# Which of the crystals that contain aluminium has the wanted maximum instantaneous d-shell moment

The goal is to find which of 13 crystals that contain aluminium has a maximum instantaneous d-shell moment of 1.37 μB, within 0.06 μB. The maximum instantaneous d-shell moment is calculated with PBEsol+DMFT in w2dynamics, one candidate at a time. Before these calculations, all structures were relaxed with r2SCAN. The DMFT results are for the paramagnetic state at 600 K. Earlier calculations provide the maximum lasting d-shell moment of all candidates. These values are listed below.

| candidate | max. lasting moment of a d shell (μB) |
|---|---|
| Al3Rh2 (P-3m1) | 0.0 |
| Al7Co4NiPt2 (Pm) | 0.4 |
| TiTaAl6 (P4/mmm) | 0.1 |
| NbAl5Pt2 (I4/mmm) | 0.2 |
| Mn5Al4Ga (P4/mmm) | 2.6 |
| NbAl (P4/mmm) | 0.1 |
| ZrHfTiAlN (Amm2) | 0.1 |
| Ti2AlW (P4/mmm) | 0.1 |
| AlCo2Ge2 (P-3m1) | 0.1 |
| Cr2AlN (P6_3/mmc) | 1.8 |
| Al2FeNi5 (I4/mmm) | 2.2 |
| TiAl3Ni2 (P-3m1) | 0.2 |
| MnAl (CsCl type) | 2.5 |

Earlier results for crystals that contain aluminium show a trend. Those with a larger maximum lasting d-shell moment mostly have a larger maximum instantaneous d-shell moment. We use this to guide the choice. First, Al2FeNi5 is calculated. The result is 2.50 μB. Since the value is too high, the search moves to a smaller maximum lasting d-shell moment. The next candidate is Al7Co4NiPt2, with 0.4 μB. It gives 1.35 μB. This crystal meets the target. No further candidates need to be checked.